Screening crystals that contain potassium for a target band gap

This search looked for a crystal among 10 crystals that contain potassium whose band gap was 1.397 eV to within 0.200 eV. Each candidate was calculated separately with r2SCAN in Quantum ESPRESSO. The crystal structures had been relaxed with PBEsol before these calculations.

For each candidate, the mean atomic mass was known beforehand:

```
candidate	mean atomic mass (u)
RbK5Br6 (C2/m)	63.4
KLaSiCO6 (Pmn2_1)	31.4
KNaZrN2 (P-4m2)	36.3
K2PtBr6 (P4/mnc)	83.6
Rb4KNaAu2O2 (P4/mmm)	83.0
RbKO (P4/nmm)	46.9
CsKCl2 (P4/mmm)	60.7
K2PdBr4 (P4/mmm)	72.0
CsK3Cl4 (Pm-3m)	49.0
KCl (CsCl type)	37.3
```

For crystals that contain potassium, earlier results indicated that band gap mostly fell as mean atomic mass rose, with a higher mean atomic mass giving a smaller band gap. Candidates were chosen accordingly.

The first calculation, for Rb4KNaAu2O2, gave 0.571 eV. Since the last result fell short of the target, K2PdBr4 was tried next, as its mean atomic mass of 72.0 u was lower. It gave 1.400 eV. Its result lay close enough to the target of 1.397 eV, so this was the crystal that was looked for.